## Looking among crystals of space group R-3m for one with the wanted band gap

The task is to pick out, from 12 crystals of space group R-3m, a crystal whose band gap is 0.61 eV within 0.10 eV. Each candidate is calculated in turn with LDA, using PySCF. These values were computed on structures that had already been relaxed with r2SCAN.

For every candidate the mean atomic mass is already available, as shown in the following table.

| candidate | mean atomic mass (u) |
|---|---|
| B6Sb | 26.66 |
| B6P | 13.69 |
| InBiTe2 | 144.75 |
| Sn2SeS3 | 68.76 |
| Au | 196.97 |
| Ge5Te3Se2 | 90.39 |
| B6As | 19.97 |
| Zr2AlB6 | 30.48 |
| BaGe3 | 88.81 |
| BaPb3 | 189.73 |
| KInS2 | 54.51 |
| ScAgO2 | 46.21 |

For crystals of space group R-3m, earlier results suggest that the mean atomic mass and the band gap mostly move in opposite directions: a higher mean atomic mass tends to mean a smaller band gap. I chose the candidates with this in mind.

1. I started with B6Sb, which gave 2.18 eV.
2. The result lies above the target. The next candidate was Ge5Te3Se2, with a higher mean atomic mass of 90.39 u, and it gave 0.22 eV.
3. A straight line through the last two results puts the target at a mean atomic mass of about 77.71 u. Of the candidates left, Sn2SeS3 comes nearest, at 68.76 u, and it gave 0.65 eV.

That matches the target of 0.61 eV within the tolerance, so this is the crystal I was looking for. It took three runs to find it.